Goal: find the biaxial strain in the (001) plane that gives Al4NiRhIr2 (P4mm) a mean nearest-neighbour distance of 2.5815 Å, to within 0.0010 Å. Method: PBE in CP2K 2026.2. The available settings are 0, +0.75, +1.5 and +2.25 %. No other values can be run.

At 0 %, the first run gives 2.5696 Å. So far the value is too low. Physics helps here: stretching a crystal usually moves its atoms apart. The next run therefore uses +0.75 % and gives 2.5747 Å.

The last two runs define a straight line. It meets the target at roughly +1.75 %. At +1.5 %, the nearest setting, we get 2.5818 Å. That is close enough to 2.5815 Å. We stop here.